Our aim was to tune the share of Se replaced by S until the formation energy of Zn2AlAgSe4 (I-42m) came within 0.0080 eV/atom of -0.9118 eV/atom. All runs were done in the unnamed code with r2SCAN. Our choice was restricted to the settings we could actually run, which were 0, 25, 50, 75 and 100 %.

The run at 25 % comes out at -0.8227 eV/atom. Since this is too high and we do not yet know which way the value changes, we also ran 0 %, which gives -0.7843 eV/atom.

From a straight line through the last two runs we expect the target at about 83 %. The nearest setting is 75 %, giving -0.9066 eV/atom. That lies within the tolerance of the target, so no more runs are needed.